## Finding the biaxial strain in the (010) plane that gives Na2CdSnSe4 (C2/m) a chosen volume per atom

Which biaxial strain in the (010) plane brings the volume per atom of Na2CdSnSe4 (C2/m) to 22.342 Å³, give or take 0.040 Å³? Runs with LDA in CP2K 2026.2 settle it. The available runs cover -2.25, -1.5, -0.75 and 0 % and nothing in between.

Starting from 0 %, the calculation gives 23.081 Å³. So far the result is too high, and stretching a crystal usually gives it more volume. That points the search toward -0.75 %, where the value becomes 22.840 Å³. A straight line through the last two runs reaches the target at about -2.30 %. The nearest available setting is -2.25 %, which gives 22.353 Å³. This result falls inside the tolerance, and the search stops here.